The question was at which biaxial strain in the (0001) plane the mean nearest-neighbour distance of CoPdSe2 (R-3m) reaches 2.3541 Å, within 0.0003 Å. It was answered by calculations with PBEsol in SIESTA 5.4.2. The answer has to be looked for among -2.4, -1.2, 0, +1.2 and +2.4 %, since runs are possible at these settings only.

First, a run at 0 % was made, giving 2.3548 Å.

So far the value is too high. The next setting, -1.2 %, was picked on the side indicated by the fact that stretching a crystal usually moves its atoms apart, and it gave 2.3531 Å. Neither -1.2 % nor 0 % gives a result within the tolerance, although the target of 2.3541 Å lies between their results and no available setting lies between them. The closest value, 2.3548 Å, was obtained with 0 %. The target would be reached at about -0.5 % on a straight line between the two.